Setting the mean nearest-neighbour distance of Al2Cu5Pt (R-3m) through the pressure

At what pressure does the mean nearest-neighbour distance of Al2Cu5Pt (R-3m) come to 2.450 Å, within 0.002 Å? The runs below, done with PET-OMAD-S in UPET, answer this. Keep in mind that we can run it at 0, 2, 4 and 6 GPa, and at no other setting.

The first setting tried was 0 GPa, and it gave 2.471 Å.

The value so far is too high. Since pressure usually brings the atoms closer together, the next setting belongs on the side that corrects this, so I tried 4 GPa, which gives 2.450 Å.

This result is close enough to 2.450 Å, so no further runs are needed. The search took two runs in total.